For V2O3 (R-3m), the pressure giving a lattice parameter c of 8.19 Å within 0.08 Å is sought through PBE calculations in SIESTA. The accessible settings are limited to 0, 2, 4 and 8 GPa.

Starting from 0 GPa, the result is 8.68 Å.
At this stage the result is too high. It is known that pressure usually shortens the lattice parameters. The search therefore moves to 4 GPa, which yields 7.76 Å.
The linear estimate from the last two runs is about 2.1 GPa. At 2 GPa, nearest to it, the result is 8.21 Å.
This lies within the tolerance of the target, so the search ends after three runs.